Task: among 13 crystals of three elements, find one with an elastic constant C33 of 100.6 GPa, within 10.0 GPa. The elastic constant C33 is calculated one candidate at a time with PET-OMat-S in UPET.

For each candidate, earlier calculations have already given the mean nearest-neighbour distance:

```
candidate  structure  mean nearest-neighbour distance (Å)
MnGa2Cu       P4/mmm                               2.6331
Ge4SnPb         P3m1                               2.6125
GaIn5Sb6        P3m1                               2.8289
AgPO3            R-3                               1.8544
GaHgRe2       P4/mmm                               2.6904
MnFeBi         P-62m                               2.7048
WSeO6         P4/mmm                               1.8732
Ti2SnB      P6_3/mmc                               2.4122
Fe2Co3Pd3      P-4m2                               2.5817
HfVN2         P4/mmm                               2.1839
ZrCdBi2         R-3m                               3.2474
TlIr2Si2       P-3m1                               2.4219
Co2Rh2Ru      I4/mmm                               2.5601
```

Among crystals of three elements, those with a larger mean nearest-neighbour distance mostly have a lower elastic constant C33, according to earlier results. The choice follows that.

1. WSeO6 comes first, with an elastic constant C33 of 432.3 GPa.
2. Too high. A crystal with a larger mean nearest-neighbour distance comes next: GaHgRe2, at 2.6904 Å. It gives 104.7 GPa.

This is the crystal that was looked for.